# Picking one of the crystals of space group Aem2 that contain sulfur to match a band gap

Calculations with PBEsol in VASP, done one candidate at a time, were used to find which of 14 crystals of space group Aem2 that contain sulfur has a band gap of 2.035 eV, within 0.080 eV. Known beforehand for each candidate is its mean atomic mass:

```
candidate     mean atomic mass (u)
Ga2HgS4                      66.90
LiGaTeS                      59.08
Mg4Te2SeS                    57.93
ZnGa2S4                      47.58
Hg4Te2SeS                   146.07
Zn2GaAgS4                    54.57
ZnCu2GeS4                    49.17
CdAg2SnSe2S2                 83.62
GaCuTeS                      73.23
GaAgTeS                      84.31
InAgS2                       71.70
GaCuHg2S4                    82.84
Ag2SiPbS4                    72.41
GaInHgS4                     73.34
```

For crystals of space group Aem2 that contain sulfur, previous results show a trend: higher mean atomic mass, mostly smaller band gap. The choice of candidates follows it. Starting with Ag2SiPbS4, the band gap comes out as 0.268 eV. Too low, so next a crystal with a lower mean atomic mass: ZnGa2S4 (47.58 u), which gives 2.002 eV. That is close enough to 2.035 eV to be within the tolerance, so this crystal is the one sought.